## The volume per atom of InB2SbN2 (P3m1) as a function of pressure

The aim is the pressure that brings the volume per atom of InB2SbN2 (P3m1) to 11.932 Å³ within 0.030 Å³. The calculations use r2SCAN+D3(BJ) in VASP. Calculations are available only at 0, 1.5, 3 and 6 GPa.

Starting at 0 GPa, we obtain 12.021 Å³.

The value so far is too high. Since pressure lowers the volume per atom, the next run used 1.5 GPa, which gave 11.877 Å³. The search ends unsuccessfully: 0 GPa and 1.5 GPa are neighbours whose results enclose 11.932 Å³, yet both miss the tolerance. Interpolating linearly gives about 0.9 GPa. Of the two, 1.5 GPa is closer, at 11.877 Å³.